Which of 11 crystals that contain magnesium attains a maximum zone-centre phonon frequency without LO shift of 679 cm⁻¹, within a tolerance of 20 cm⁻¹? Candidates are calculated in turn, at the PBE level in SIESTA 5.4.2. Previous calculations provide the bulk modulus for all of the candidates. These values are given below.

\begin{tabular}{lr}
\hline
candidate & bulk modulus (GPa) \\
\hline
Li2MgSn (P4/mmm) & 31.47 \\
MgZnO2 (R3m) & 117.53 \\
LiMgPtSn (F-43m) & 88.64 \\
MgSnN2 (P3m1) & 108.75 \\
MgZnCd2Te4 (Cm) & 39.35 \\
MgHfO3 (R32) & 147.79 \\
MgGeN2 (P3m1) & 119.79 \\
MgHgS2 (P-4m2) & 54.12 \\
MgPd (CsCl type) & 94.15 \\
MgGeSbN (P3m1) & 49.38 \\
Mg4GeSn (P4/mmm) & 45.76 \\
\hline
\end{tabular}

Earlier results for crystals that contain magnesium show that those with a higher bulk modulus mostly have a higher maximum zone-centre phonon frequency without LO shift, and this guides the choice of candidate. The calculation for Li2MgSn, the first candidate, yields 348 cm⁻¹. The value lies below the target, and MgPd, whose bulk modulus of 94.15 GPa is higher, is tried next. The result is 244 cm⁻¹. Contrary to the rule of thumb, MgPd has moved away from the target, and so the bulk modulus cannot be the only factor. We carry on with the remaining candidates. As the result falls short of the target, the next candidate should have a higher bulk modulus. MgHfO3, with 147.79 GPa, yields 675 cm⁻¹. This is the crystal that was looked for, and no further candidates need be examined.